The strain along [001] under uniaxial stress at which the uniaxial stress of PbS (rock salt) reaches −2.362 GPa, within 0.200 GPa, was determined from PBEsol calculations performed with VASP. Only the settings -1.5, -0.75, +0.75 and +1.5 % could be sampled in the calculations.

A value of 1.989 GPa resulted from the initial run at +1.5 %. The value obtained so far was too high. Since more stretching needs more tensile stress, the search moved to −0.75 %, which gave −1.146 GPa. A linear estimate based on the last two results places the target near −1.62 %. The closest available setting is −1.5 %, at which −2.406 GPa was obtained. Agreement within the tolerance was thereby reached after three runs, and the search was ended.